Volume per atom of PbBr2 (Cmce) as a function of biaxial strain in the (001) plane

At which biaxial strain in the (001) plane does the volume per atom of PbBr2 (Cmce) reach 36.52 Å³, within 0.03 Å³? We answer this with calculations using rev-vdW-DF2 in VASP. Only the following settings can be used in a run: -1, -0.5, +0.5 and +1 %.

Run 1 is at +0.5 % and gives 36.37 Å³. The next run uses +1 % and gives 36.53 Å³. This choice follows from two facts: the value so far is too low, and stretching a crystal usually gives it more volume. This is within the tolerance, so the search ends.